The aim here is to find, among 10 crystals of four elements, one with a minimum direct gap of 3.4 eV to within 0.1 eV. Each candidate gets its own PBE calculation in GPAW 26.7.0, one after the other.

Each candidate's mean atomic mass is known in advance, and the list is below.

| candidate | structure | mean atomic mass (u) |
|---|---|---|
| CaHf2PbO6 | P4/mmm | 70.0 |
| Ga2Tl2Te3Se | Fmm2 | 126.2 |
| Sc2SiSnO7 | Cm | 31.7 |
| Zn3Ge3P4Cl4 | Imm2 | 48.6 |
| Rb3NaMg4F12 | Im-3m | 30.2 |
| K2Na2GeSe4 | Fddd | 57.0 |
| HfSi2SnO8 | P2 | 40.1 |
| Ge8Te3Se3S2 | Pmm2 | 79.1 |
| ZrMn2SnO6 | R3 | 41.6 |
| CaMg2BiP | P3m1 | 65.7 |

Among crystals of four elements, a higher mean atomic mass has mostly gone with a smaller minimum direct gap in earlier results, so that is our guide here.

Starting with Ga2Tl2Te3Se, we get a minimum direct gap of 0.5 eV. That is too low, so we moved to a crystal with a lower mean atomic mass: CaHf2PbO6, at 70.0 u. It gives 3.4 eV. That matches the target of 3.4 eV, so this crystal is our answer and the search is done.